At which biaxial strain in the (110) plane the in-plane stress of Na2Se (antifluorite) reaches −0.57 GPa, within 0.10 GPa, is determined below by a series of PBEsol calculations in Quantum ESPRESSO. The available runs are restricted to the settings -2, -1, +1 and +2 %.

A first calculation at −2 % gives −1.08 GPa. As the current value is too low and more stretching needs more tensile stress, the search moves to +1 %. The result there is 0.49 GPa.

From the last two runs, a linear estimate puts the target at approximately −1.0 %. The next run is therefore at −1 %, the nearest setting available, and gives −0.52 GPa. This lies within the tolerance, and the search is complete after three runs.

For reference, the complete sequence of runs is tabulated below.

| strain (%) | in-plane stress (GPa) |
|---|---|
| −2 | −1.08 |
| 1 | 0.49 |
| −1 | −0.52 |